# Matching a target Fermi velocity within crystals that contain copper

The aim is to find which of 9 crystals that contain copper has a Fermi velocity of 2.995 ×10⁵ m/s within 0.300 ×10⁵ m/s. Calculations with PBE in GPAW treat the candidates one after the other. The table below gives the volume per atom of every candidate from earlier calculations.

```json
[
  {"candidate": "NiCuRh", "structure": "I4mm", "volume per atom (Å³)": 12.559},
  {"candidate": "FeCoCuAu", "structure": "Pmm2", "volume per atom (Å³)": 13.439},
  {"candidate": "CuAgSn2", "structure": "P-3m1", "volume per atom (Å³)": 21.584},
  {"candidate": "GaNiCuAu", "structure": "F-43m", "volume per atom (Å³)": 13.990},
  {"candidate": "CoNiCu2", "structure": "P3m1", "volume per atom (Å³)": 11.469},
  {"candidate": "In2CuSn", "structure": "P3m1", "volume per atom (Å³)": 23.589},
  {"candidate": "Cu2AsF", "structure": "P-4m2", "volume per atom (Å³)": 15.729},
  {"candidate": "CuRu2", "structure": "P4/mmm", "volume per atom (Å³)": 15.561},
  {"candidate": "InCuTe2", "structure": "P4/mmm", "volume per atom (Å³)": 25.837}
]
```

For crystals that contain copper, a larger volume per atom mostly goes with a higher Fermi velocity in earlier results. We use this trend to choose the next candidate.

For InCuTe2, the first candidate, the calculation gives 6.811 ×10⁵ m/s. Since the result is too high, the next candidate has a smaller volume per atom. Cu2AsF (15.729 Å³) gives 6.045 ×10⁵ m/s. To bring the value down, we move to NiCuRh, which has a smaller volume per atom (12.559 Å³). Its result is 2.724 ×10⁵ m/s. This makes it the crystal sought, and the search stops here.